Among 9 crystals of space group P6_3/mmc, I look for one with a maximum zone-centre phonon frequency without LO shift of 108.81 cm⁻¹, within 20.00 cm⁻¹, calculating one candidate at a time with MACE-MPA-0 in MACE 0.3.16.

The mean atomic mass is known for all candidates, as listed below.

```
candidate   mean atomic mass (u)
ScZnTl                       105
La2MgPb                      127
Ba3Nb2SnO9                    57
Ta3CrC2                      103
SrCuN                         55
InC                           63
Cd2Bi                        145
RbGaTe2                      103
GaInO3                        47
```

Earlier results for crystals of space group P6_3/mmc show that those with a higher mean atomic mass mostly have a lower maximum zone-centre phonon frequency without LO shift, and I use that to guide the choice. First comes ScZnTl. Its maximum zone-centre phonon frequency without LO shift is 204.87 cm⁻¹. Too high, so I move to a higher mean atomic mass. La2MgPb has 127 u and comes out at 205.71 cm⁻¹. La2MgPb goes the wrong way, contrary to the rule of thumb. The mean atomic mass alone does not decide the result. Since the result lies above the target, I pick Cd2Bi, whose mean atomic mass is higher at 145 u. It gives 100.48 cm⁻¹. This meets the target 108.81 cm⁻¹ within the tolerance, and the search ends with this crystal.